Which of 9 crystals that contain barium has a lattice thermal conductivity at 300 K of 1.53 W/(m K), within 0.20 W/(m K)? The lattice thermal conductivity at 300 K is calculated for one candidate at a time with PET-OMAD-S in UPET. Known values of mean atomic mass for the candidates are as follows.

```
candidate  structure  mean atomic mass (u)
BaS        rock salt                 84.70
Ba2ZnWO6       Fm-3m                 61.99
BaBe2N2       I4/mcm                 36.67
BaWO4         I4_1/a                 64.19
BaTiO3           R3m                 46.64
Ba2TiSnO6      Fm-3m                 53.72
Ba2ZnTeO6      Fm-3m                 56.36
Ba2PCl          R-3m                 85.27
Ba2HfTiO6      Fm-3m                 59.70
```

In earlier results for crystals that contain barium, those with a higher mean atomic mass mostly showed a lower lattice thermal conductivity at 300 K. Candidates are chosen with this in mind. The first calculation, of Ba2HfTiO6, yields 6.53 W/(m K). To lower the result, Ba2PCl, with a higher mean atomic mass of 85.27 u, is calculated next: 1.58 W/(m K). The search ends here, as this crystal fulfils the requirement.